For MgBe3Ge4P8 (C2), we seek the biaxial strain in the (001) plane that brings the minimum direct gap to 0.703 eV, allowing a deviation of 0.030 eV. The values come from VASP 6.6.1 calculations with PBEsol. Calculations are available at -2.25, -1.5, -0.75 and 0 % and at no other settings.

A first calculation is made at 0 % and returns 0.991 eV. Too high a value from the first run, made at the end of the available range, leaves only one direction open. The next run therefore uses -1.5 % and gives 0.765 eV. The linear estimate from the last two runs is about -1.91 %, and the nearest available setting, -2.25 %, yields 0.607 eV. Between -2.25 % and -1.5 %, two adjacent settings, the target of 0.703 eV is passed, but both results miss it by more than the tolerance. Of these, -1.5 % comes nearest, at 0.765 eV. Linear interpolation places the target at about -1.79 %.